We look for a crystal with a product of resistivity and mean free path of 7.7 ×10⁻¹⁶ Ω m², allowing 0.3 ×10⁻¹⁶ Ω m², among 14 crystals of space group P-3m1. One candidate at a time is calculated with PBE in VASP 6.6.1.

Previous calculations provide the volume per atom of each candidate. They are listed in the table below.

| candidate | volume per atom (Å³) |
|---|---|
| Ti2CrN3 | 9.3 |
| CuAgSn2 | 21.6 |
| Zr3CN2 | 12.5 |
| Li2MgAg3 | 17.0 |
| Ni3Ag2Au | 14.3 |
| Ti3CN2 | 9.8 |
| HfTaC2 | 12.5 |
| Zr2HfC3 | 12.9 |
| In3Ni2 | 18.3 |
| Hf3CN2 | 12.0 |
| Al3Ni2 | 13.9 |
| NbAl2Ru3 | 14.4 |
| FeCoNi2 | 11.1 |
| Al3Rh2Ru | 13.5 |

Within crystals of space group P-3m1, the product of resistivity and mean free path has mostly been larger where the volume per atom is larger, according to earlier results. This rule, limited to crystals of space group P-3m1, steers the choice of candidates. First calculated is CuAgSn2, and the result is 10.3 ×10⁻¹⁶ Ω m². Because this is too high, we try In3Ni2, which has a smaller volume per atom (18.3 Å³), and obtain 14.6 ×10⁻¹⁶ Ω m². The result for In3Ni2 moved away from the target, against the rule of thumb, so the volume per atom is not all that counts. The search continues. Since the result lies above the target, we turn to a crystal with a smaller volume per atom. This is NbAl2Ru3, at 14.4 Å³, and it gives 15.8 ×10⁻¹⁶ Ω m². With NbAl2Ru3 the value moved away from the target. The volume per atom is a useful guide but not a complete one, so we continue. Since the result lies above the target, we turn to a crystal with a smaller volume per atom. This is Ti3CN2, at 9.8 Å³, and it gives 7.7 ×10⁻¹⁶ Ω m². With this result the search is complete, and this is the crystal that was looked for.